The mean nearest-neighbour distance of Ga8Se5S3 (P3m1) is calculated at several values of biaxial strain in the (0001) plane with PET-MAD-S 1.6+D3(BJ) in UPET, until it reaches 2.399 Å to within 0.001 Å. Results can only be obtained for -1, 0, +1 and +2 %.

A first run at 0 % yields 2.409 Å.

At this stage the result is too high. It is known that stretching a crystal usually moves its atoms apart, so the search moved to -1 %, which gave 2.399 Å. This lies within the tolerance, so the search ends here.